This search looks for the biaxial strain in the (0001) plane at which the maximum zone-centre phonon frequency without LO shift of TiAs (NiAs type) comes to 275 cm⁻¹, within 1 cm⁻¹, using PBEsol in CP2K 2026.2. We can run calculations only at -0.8, 0, +0.8 and +1.6 %.

We start at 0 % and obtain 280 cm⁻¹. The value lies above the target. A single run gives no direction, so we try -0.8 % next and obtain 284 cm⁻¹. A straight line through the two latest results meets the target near +1.00 %, so the next run uses +0.8 % and returns 275 cm⁻¹. With the result inside the tolerance around the target of 275 cm⁻¹, the search finishes after three runs.